The biaxial strain in the (001) plane is sought at which Cu2B2SeS3 (C2) has a strain normal to the plane of 0.79 % (tolerance 0.20 %). Runs are done with PET-OMat-S in UPET. Runs can only be made at the following settings: -2, -1, +1 and +2 %.

A first run at +1 % gives a value of -0.78 %. Status: the value is too low. It is known that a crystal that is stretched in a plane usually gets thinner across it. Setting -2 % lies on the side this indicates, and its result is 1.60 %. A straight line through the two latest points meets the target near -1.0 %, so -1 % is chosen. Result: 0.77 %. This agrees with the target within tolerance, which ends the search.